This memo reports a search for the pressure at which Ge4Se3S (Pm) has a lattice parameter a of 4.30 Å, to within 0.01 Å. All runs use rev-vdW-DF2 in VASP. Only the following settings can be checked: 0, 1, 2, 3 and 4 GPa.

At 4 GPa, the starting point, the result is 4.15 Å. At this stage the value is too low. Given that pressure usually shortens the lattice parameters, 2 GPa is the setting to try. It returns 4.24 Å. From the last two points, a linear estimate places the target at about 0.7 GPa. The run at 1 GPa, the closest setting, returns 4.30 Å. This lies within tolerance of the target of 4.30 Å, and the search ends after three runs.